## Choosing the strain along [100] under uniaxial stress that gives LaYAl2O6 (I-42m) a wanted band gap

This search concerns LaYAl2O6 (I-42m) and its band gap. The target is 3.513 eV, with a tolerance of 0.010 eV. The setting to vary is the strain along [100] under uniaxial stress, and the runs use PBEsol in SIESTA. Calculations are available only at -1.6, -0.8, 0, +0.8 and +1.6 %.

A first calculation at 0 % yields 3.606 eV. This value is too high. One run does not show which way to go. A second run is therefore made at +0.8 %. It gives 3.622 eV. The last step went in the wrong direction. A run on the other side, at -0.8 %, gives 3.550 eV. A straight line through the last two runs reaches the target at about -1.62 %. The nearest available setting is -1.6 %. It gives 3.486 eV. Between -1.6 % and -0.8 % the result passes the target of 3.513 eV. Neither of these neighbouring settings lands within the tolerance. There is no further setting between them. The closest is -1.6 %, giving 3.486 eV. Linear interpolation places the target at about -1.26 %.